### Finding a given mean nearest-neighbour distance within crystals that contain oxygen

Which of 14 crystals that contain oxygen has a mean nearest-neighbour distance of 1.953 Å, within 0.050 Å? The mean nearest-neighbour distance is calculated with r2SCAN+rVV10 in VASP, one candidate at a time.

Each candidate's mean atomic mass is known in advance and listed below.

| candidate | mean atomic mass (u) |
|---|---|
| CoO (rock salt) | 37.47 |
| Y3InO (Pm-3m) | 79.51 |
| CoH2O2 (P-3m1) | 18.59 |
| GePb5O8 (P-1) | 88.33 |
| LaScAl2O6 (P-3m1) | 33.38 |
| BaO (NiAs type) | 76.66 |
| SnO2 (Pa-3) | 50.24 |
| SnPbO3 (P4mm) | 74.78 |
| TiSnO3 (cubic perovskite) | 42.91 |
| NaScO2 (R-3m) | 24.99 |
| Rb3AuO (Pm-3m) | 93.87 |
| CuO (P4/nmm) | 39.77 |
| SrSc2B2O7 (R32) | 25.93 |
| Sc2O3 (R-3c) | 27.58 |

For crystals that contain oxygen, earlier results show mean atomic mass and mean nearest-neighbour distance mostly rising together. A higher mean atomic mass therefore points to a larger mean nearest-neighbour distance.

First calculated is SnO2: 2.082 Å.

The value exceeds the target, which points to a lower mean atomic mass. TiSnO3, with 42.91 u, gives 2.115 Å.

The result for TiSnO3 moved away from the target, against the rule of thumb, so the mean atomic mass is not all that counts. The search goes on. Since the result lies above the target, LaScAl2O6 comes next, with a lower mean atomic mass of 33.38 u. Its value is 1.928 Å.

This crystal fits the target, and no further candidates are needed.